# Choosing the pressure at which ZnSn2Pb3S6 (P4mm) attains a required volume per atom

For ZnSn2Pb3S6 (P4mm), which pressure gives a volume per atom of 23.62 Å³, within 0.03 Å³? We answer this with calculations in SIESTA 5.4.2, using PBEsol. Only the settings 0, 0.5, 1 and 1.5 GPa are available for calculation.

A first calculation at 0 GPa yields 24.02 Å³. As things stand the result is too high. We know that pressure lowers the volume per atom, and this points towards 0.5 GPa. That setting gives 23.82 Å³. Drawing a straight line through the last two results, we expect the target at about 1.00 GPa. The nearest setting we can use is 1 GPa. It gives 23.62 Å³. The result falls within the tolerance, so no further runs are needed. In all, three runs were made.